I searched for the share of In replaced by Al at which the calculated band gap of InN (zinc blende) equals 0.6 eV within 0.2 eV. All runs used PBEsol in the unnamed plane-wave code. Only a fixed set of settings could be run, namely 0, 25, 50, 75 and 100 %.

My first calculation was made at 0 % and gave 0.0 eV.

At the extreme setting used first, the result came out too low. This left settings on one side only, and the following run, at 25 %, gave 0.5 eV. The result meets the target of 0.6 eV within the tolerance, which ended the search after two runs.